# Screening films that contain zirconium by ionisation energy

Which of 14 films that contain zirconium had an ionisation energy of 6.75 eV, within 0.10 eV? We calculated one candidate after another with r2SCAN in GPAW 26.7.0. Each candidate's band gap, taken from earlier calculations, is given in the table.

| candidate | crystal structure | film | band gap (eV) |
|---|---|---|---|
| ZrSe2(100) | Pca2_1 | 6.7 Å | 1.119 |
| ZrHfSe4(010) | P2_1/m | 4.0 Å | 1.849 |
| Zr2HfS6(10-10) | P-3m1 | 8.1 Å | 1.567 |
| ZrCoBi(110) | half-Heusler | 11.0 Å | 0.242 |
| ZrHfO4(100) | Cmmm | 10.2 Å | 2.974 |
| ZrSO(100) | P4/nmm | 3.6 Å | 2.394 |
| ZrSiGe2O8(100) | Cmmm | 9.3 Å | 1.464 |
| ZrSiC2(11-20) | R3m | 6.6 Å | 0.918 |
| ZrSnS4(110) | Imma | 10.3 Å | 1.383 |
| Cs2ZrI6(111) | Fm-3m | 6.7 Å | 2.343 |
| ZrSeO(100) | P4/nmm | 5.5 Å | 1.150 |
| ZrS2(100) | Pca2_1 | 6.4 Å | 1.506 |
| BaZrS3(100) | Pnma | 7.1 Å | 1.984 |
| ZrO2(100) | P4_2/nmc | 5.4 Å | 3.040 |

The choice was guided by earlier results for films that contain zirconium: a larger band gap mostly went with a higher ionisation energy. First, ZrS2(100) was calculated and gave 4.58 eV. The value fell short of the target, so we moved to a larger band gap and took ZrHfO4(100) (2.974 eV), which gave 7.25 eV. From a straight line through the two latest results, the target lay near a band gap of 2.699 eV. We took ZrSO(100), at 2.394 eV, and obtained 6.70 eV. This crystal was the one sought, which ended the search.